Screening crystals that contain molybdenum by maximum zone-centre phonon frequency without LO shift

We want to find, among 10 crystals that contain molybdenum, one with a maximum zone-centre phonon frequency without LO shift of 600 cm⁻¹ give or take 10 cm⁻¹. Each candidate is calculated in turn using the unnamed code with PBEsol.

To guide the choice, here is the known mean atomic mass of each candidate.

| candidate | structure | mean atomic mass (u) |
|---|---|---|
| TiMoN | P3m1 | 53 |
| NiMo3 | Cu3Au type | 87 |
| MoN | WC type | 55 |
| HfTi2MoN4 | I-4m2 | 53 |
| TaPtMo2 | P4_2/mmc | 142 |
| TaWMoN3 | R3 | 84 |
| W2MoN3 | P-6m2 | 84 |
| HfTi2MoN4 | Pmm2 | 53 |
| WMo8 | I4/mmm | 106 |
| Ti3Ni2Mo | P4/mmm | 59 |

Earlier results for crystals that contain molybdenum show that those with a higher mean atomic mass mostly have a lower maximum zone-centre phonon frequency without LO shift. This guides which candidate to try next.

1. To begin, we calculate NiMo3 and obtain 268 cm⁻¹.
2. Since we fell short, the next choice is TiMoN, with a lower mean atomic mass of 53 u. Its result is 601 cm⁻¹.

So TiMoN is the crystal we were looking for, with a value of 601 cm⁻¹, found in two runs.